Among 12 crystals of three elements, we looked for a crystal whose minimum direct gap came to 0.48 eV, to within 0.10 eV, running r2SCANh in VASP 6.6.1 for one candidate at a time. We did not relax the structures in these runs. That had been done beforehand with r2SCAN.

We already had the mean atomic mass for each candidate, as the table below shows.

| candidate | structure | mean atomic mass (u) |
|---|---|---|
| La2TiO5 | Pnma | 51 |
| Ag2GeTe3 | Cmc2_1 | 112 |
| Cs2SnCl6 | Fm-3m | 66 |
| Ag3AsS4 | I-42m | 66 |
| ScCuS2 | P-4m2 | 43 |
| In3Sb2As | I-4m2 | 110 |
| Ge2PbS3 | Immm | 75 |
| GaAlAs2 | I-42d | 62 |
| InAgSe2 | I-42d | 95 |
| Ag2HgI4 | P-42m | 132 |
| Nb2Pd3S8 | Pbam | 59 |
| MgZn3O4 | P-4m2 | 36 |

Among crystals of three elements, earlier results showed a higher mean atomic mass mostly going with a smaller minimum direct gap, and that guided which candidate we picked. First up was Nb2Pd3S8. Its minimum direct gap was 1.48 eV. That was too high, so the next crystal had a higher mean atomic mass. It was Ge2PbS3, with 75 u, and it gave 0.46 eV. That matched 0.48 eV, which made this the crystal we had been after.